### Determination of the biaxial strain in the (0001) plane that yields a prescribed band gap in AlBN2 (R3m)

A sequence of runs with G0W0@PBE in VASP is carried out to identify the biaxial strain in the (0001) plane at which the band gap of AlBN2 (R3m) equals 4.53 eV within 0.01 eV. The geometries used here had been obtained beforehand by relaxation with PBEsol. The settings considered here are restricted to -2, -1, 0, +1 and +2 %.

At +2 %, a value of 4.68 eV is obtained.

Since the result at the outermost setting already exceeded the target, only settings on one side were left. The calculation was then repeated with +1 %, which gave 4.65 eV.

From a straight line through the two most recent results, the target is expected at about -3.0 %. The run is made at -2 %, the nearest available setting, and gives 4.43 eV.

A straight line through the last two runs reaches the target at about -0.6 %. The nearest available setting, -1 %, gives 4.53 eV.

The target is thus reached within the tolerance, and the search was completed after four runs.